The search covers 12 crystals that contain sulfur for a band gap of 3.67 eV ± 0.10 eV. Each candidate is calculated separately with r2SCAN0 in VASP.

The table gives the known mean atomic mass of every candidate.

```
candidate            mean atomic mass (u)
AgGaS2 (P-4m2)                         60
InCdSbS (R3m)                          95
Hg2SeS (P-4m2)                        128
HgS (zinc blende)                     116
NaScS2 (R-3m)                          33
ZnAg2GeSe2S2 (Fmm2)                    72
HfBeAg2S4 (I-42m)                      66
ScInS2 (R-3m)                          56
BeAg2SnS4 (I-42m)                      59
InCdPS (R3m)                           73
ZnCu2GeSe2S2 (Fmm2)                    61
KScS2 (R-3m)                           37
```

The choice is guided by earlier results for crystals that contain sulfur: where the mean atomic mass is higher, the band gap is mostly smaller. Candidate one, BeAg2SnS4, yields 2.53 eV. The value is too low. NaScS2, whose mean atomic mass is lower at 33 u, gives 3.71 eV. The result lies within the tolerance, so the search stops at this crystal.